We look for the biaxial strain in the (010) plane that brings the density of Cd3Pd3Sb2 (Pm) to 9.661 g/cm³ within 0.010 g/cm³, using PBEsol in VASP. The set of possible settings consists of 0, +1, +2 and +3 % and nothing in between.

We start at +2 % and obtain 9.601 g/cm³. The current result is too low. We use the fact that stretching a crystal usually lowers its density and choose +1 % as the next setting. This run gives 9.661 g/cm³. This matches the target 9.661 g/cm³ within the tolerance, so no further run is needed. The search uses two runs.